Finding the thickness of a film with (100) faces that gives CuSbS2 (Pnma) a set electron affinity

The question is which thickness of a film with (100) faces brings the electron affinity of CuSbS2 (Pnma) to 4.813 eV, within 0.006 eV. Each run uses PBEsol in the unnamed plane-wave code. Runs can be made at 6, 9, 12 and 15 Å and at no other settings.

The search starts at 15 Å and gets 4.881 eV.

The first run used the extreme setting and gave a value that is too high, so only settings on one side remain. The next is 9 Å, which gives 4.812 eV.

That meets the target of 4.813 eV within tolerance. The search stops here, after two runs.